## Search for a target band gap among crystals that contain iodine

The question is which of 12 crystals that contain iodine has a band gap of 1.237 eV, within 0.080 eV. The band gap is calculated for one candidate at a time with PBEsol in FLEUR. The geometries were not optimized with the present method. They had been relaxed with PBE+D3(BJ) in advance.

The following table lists the candidates with their previously known mean atomic mass.

| candidate | structure | mean atomic mass (u) |
|---|---|---|
| CuAuICl | Pmm2 | 106 |
| Mg2PI | R3m | 52 |
| CdI2 | P6_3mc | 122 |
| InAgI4 | P2/m | 122 |
| LuTlPI | R3m | 134 |
| CuSbI2Cl2 | P3m1 | 85 |
| AsI3 | R-3 | 114 |
| PbI2 | CdI2 type | 154 |
| NaAuICl | Pmm2 | 96 |
| Zn2IN | P3m1 | 68 |
| LiAuICl | Pmm2 | 92 |
| CuAgI2 | P2_1/m | 106 |

Earlier results for crystals that contain iodine show that those with a higher mean atomic mass mostly have a larger band gap. This guides the choice of candidates.

The search starts with CdI2, for which the calculation gives 2.093 eV.

Because the result lies above the target, the choice falls on a crystal with a lower mean atomic mass, namely LiAuICl (92 u). The calculated value is 1.185 eV.

With this result inside the tolerance, the search identifies this crystal as the one sought.